The aim is the strain along [010] under uniaxial stress at which the density of SnPb4TeS4 (R3m) comes to 7.74 g/cm³, within 0.01 g/cm³. The runs use LDA in CP2K. Only the settings 0, +1.5, +3 and +4.5 % can be computed.

A first calculation at +1.5 % returns 7.77 g/cm³. It is known that stretching a crystal usually lowers its density. The value so far is too high, so the search continues with +3 %, which yields 7.73 g/cm³.

That result meets the target of 7.74 g/cm³ within the tolerance. The search stops after two runs. Exactly 7.74 g/cm³ would follow at about +2.62 %, by interpolation between the runs.